Density of MgSe (zinc blende) as a function of biaxial strain in the (001) plane

Calculations in VASP 6.6.1 with PBEsol are used here. They should find the biaxial strain in the (001) plane at which MgSe (zinc blende) reaches a density of 3.240 g/cm³, within 0.005 g/cm³. For this search, the available settings are -3, -1.5, 0, +1.5 and +3 %. Values in between cannot be calculated.

The search begins at 0 %, with a result of 3.280 g/cm³.

We know that stretching a crystal usually lowers its density. The current value is too high. This points to +1.5 % as the next setting. The result is 3.256 g/cm³.

Next comes a linear estimate. The last two runs point to about +2.5 %. At +3 %, the closest setting, the result is 3.241 g/cm³.

It meets the tolerance. In total the search took three runs.